Which of 15 crystals of space group P6_3/mmc has a density of 11.0 g/cm³, within 0.4 g/cm³? We calculate the density one candidate at a time with LDA in Quantum ESPRESSO.

For each candidate, the mean atomic mass is already known:

```
candidate	mean atomic mass (u)
Tl3Pb	205.08
Li2CuP	27.10
HfMn2	96.12
Ag	107.87
Li3Sb	35.65
LiHg3	152.18
CaSe	59.52
NaBeAs	35.64
YAgO2	57.19
TaSe2	112.96
ScMn2	51.61
MoC	53.98
RbLiO	36.14
BaMg2	61.98
ZrSe2	83.06
```

Earlier results on crystals of space group P6_3/mmc guide the search. In that group, crystals whose mean atomic mass is higher mostly have a higher density.

1. ScMn2 comes first. Its density is 6.6 g/cm³.
2. Too low, so we turn to a higher mean atomic mass and pick Ag (107.87 u). The result is 11.2 g/cm³.

The result satisfies the target 11.0 g/cm³, so the search ends here. It takes two runs.